The target was a lattice parameter a of 13.37 Å for AlGa4AsP4 (Cm), within 0.05 Å, reached by varying the share of Ga replaced by In. The calculations used PET-OMat-S+D3(BJ) in UPET 0.3.1. Runs were possible only at 0, 25, 50, 75 and 100 %.

The first run, at 50 %, gave 13.27 Å.

The value was below the target. With a single run the direction was unknown, so a second run followed at 25 %, giving 13.05 Å.

The result moved away from the target. A run on the other side, at 75 %, gave 13.50 Å.

Between 50 % and 75 %, adjacent among the available settings, the result passed through 13.37 Å. Neither run was within the tolerance, however. The best was 50 % (13.27 Å). Linear interpolation placed the target at roughly 61 %.

For reference, each run is listed below in order of execution.

```
share replaced (%)  a (Å)
50                  13.27
25                  13.05
75                  13.50
```